Which of the crystals of space group I4/mmm comes closest to the wanted Young's modulus

This page tracks a search through 10 crystals of space group I4/mmm for a Young's modulus of 94.9 GPa within 6.0 GPa, with each candidate calculated separately in SevenNet at the SevenNet-0 level. The table below collects the mean nearest-neighbour distance for every candidate, taken from earlier calculations.

| candidate | mean nearest-neighbour distance (Å) |
|---|---|
| ThRu2Ge2 | 2.631 |
| Sr4Sb2O | 2.864 |
| Sr4Bi2O | 2.892 |
| Zr4TiC2N3 | 2.234 |
| HfCu2Si2 | 2.422 |
| Ba4Zr2SnPbO12 | 2.291 |
| LuGa2Ni2C | 2.190 |
| Ba4CdO5 | 2.491 |
| MnNi2Pd | 2.609 |
| Al6CuPt2 | 2.539 |

Earlier results for crystals of space group I4/mmm show that those with a larger mean nearest-neighbour distance mostly have a lower Young's modulus, and this guides which candidate to try next. Starting with Ba4Zr2SnPbO12, the Young's modulus is 194.1 GPa. The target lies below this value. The next crystal should have a larger mean nearest-neighbour distance, and MnNi2Pd, at 2.609 Å, is chosen. Its result is 92.2 GPa. This is the crystal we were looking for, so the search ends here, after two runs.